optB88-vdW calculations in CP2K are used to identify, among 10 single layers, a crystal whose electron affinity equals 4.08 eV within 0.07 eV. One candidate is calculated at a time. The geometries used here were obtained from an earlier relaxation with r2SCAN+D3(BJ).

Values of the band gap from earlier calculations are given below for all candidates.

```
candidate   band gap (eV)
AgNO2                 1.1
SiP                   2.0
ZrHfSn2S8             1.4
BiBr3                 2.9
HfS2                  1.4
ZrHf2Te2S4            0.6
ZrHf2Se4S2            0.8
Sb2S2O                2.0
InSe                  1.5
Ga5InTe6              1.4
```

For single layers, it is known from earlier results that the electron affinity is mostly smaller where the band gap is larger. This relation is applied when candidates are chosen. For InSe, chosen as the starting candidate, the electron affinity is found to be 4.65 eV. The result lies above the target, and the next candidate is therefore SiP, whose band gap is larger at 2.0 eV. A value of 4.06 eV is obtained. This crystal is therefore the one sought, and the search was ended after two runs.